From 8 crystals that contain hydrogen, a crystal is to be identified whose electronic permittivity is 3.7, within 0.1. The electronic permittivity is obtained one candidate at a time from r2SCAN+D4 calculations in the unnamed code.

The table below lists the band gap of each candidate, as obtained in earlier calculations.

\begin{tabular}{lr}
\hline
candidate & band gap (eV) \\
\hline
LiH2N (I-4) & 3.9 \\
Li4HN (I4\_1/a) & 2.5 \\
Li4PH (I4\_1/a) & 1.6 \\
TeH3C4 (P2\_1/c) & 2.1 \\
HgH4C3I2N (P-1) & 2.5 \\
Li4AsH (I4\_1/a) & 1.4 \\
Na3LiH4 (Pm-3m) & 4.1 \\
HgH4C3NF2 (P-1) & 2.8 \\
\hline
\end{tabular}

The choice is guided by earlier results for crystals that contain hydrogen: where the band gap is larger, the electronic permittivity mostly takes a smaller value.

1. The search begins with HgH4C3NF2. Its electronic permittivity is calculated to be 3.1.
2. The result lies below the target. The next choice is therefore HgH4C3I2N, whose band gap of 2.5 eV is smaller. Its result is 3.7.

This crystal is therefore the one sought, and the search ends.